Calculations with PET-MAD-S 1.6 in UPET 0.3.1 were run to find the strain along [11-20] under uniaxial stress that brings the density of Zr2SnC (P6_3/mmc) to 7.095 g/cm³, within 0.005 g/cm³. Only the following settings are available for the runs: -0.8, 0, +0.8 and +1.6 %.

A first run at 0 % results in 7.159 g/cm³. So far the value is too high. Since stretching a crystal usually lowers its density, the next setting lies on the side that corrects this, and +1.6 % gives 7.096 g/cm³. Since the result falls within the tolerance of the target, the search ends.